A search of crystals of two elements for a prescribed density

Calculations with PBEsol in VASP are used to find, among 9 crystals of two elements, one with a density of 5.91 g/cm³ within 0.30 g/cm³. Each calculation treats a single candidate. For all candidates the mean atomic mass is available in advance. It is listed below.

\begin{tabular}{lrr}
\hline
candidate & structure & mean atomic mass (u) \\
\hline
CaZn5 & P6/mmm & 61.16 \\
KO & P-62m & 27.55 \\
Mg5Zn & P-62m & 31.15 \\
OsP4 & P2\_1/c & 62.83 \\
La7Ni3 & P6\_3mc & 114.84 \\
Nb3W & Fm-3m & 115.64 \\
InTe & rock salt & 121.21 \\
CoPd & Pm & 82.68 \\
Mg2Pb & antifluorite & 85.27 \\
\hline
\end{tabular}

Earlier results for crystals of two elements show that those with a higher mean atomic mass mostly have a higher density. This guides the choice of the next candidate.

The first calculation, for KO, yields a density of 2.58 g/cm³.

The value lies below the target. Choosing a higher mean atomic mass, the next candidate is CaZn5 at 61.16 u, giving 6.04 g/cm³.

This is the crystal that was looked for, and the search stops here.